Here the question is at which pressure the electron mean free path at 300 K of HfN (rock salt) comes to 6.27 nm (within 0.08 nm). Calculations with PBEsol in the unnamed code provide the answer. Runs are available at 0, 5, 10 and 20 GPa and at no other settings.

The first run, at 5 GPa, gives 6.43 nm. The value lies above the target. With only one point we cannot tell the direction, so we tried 10 GPa next and obtained 6.81 nm. This was a step in the wrong direction. Going to the other side instead, at 0 GPa, gives 6.03 nm. Between 0 GPa and 5 GPa, two neighbouring settings, the result passes through 6.27 nm, yet neither run is within the tolerance. We therefore report 5 GPa as the closest, at 6.43 nm, and note that linear interpolation gives about 3.0 GPa.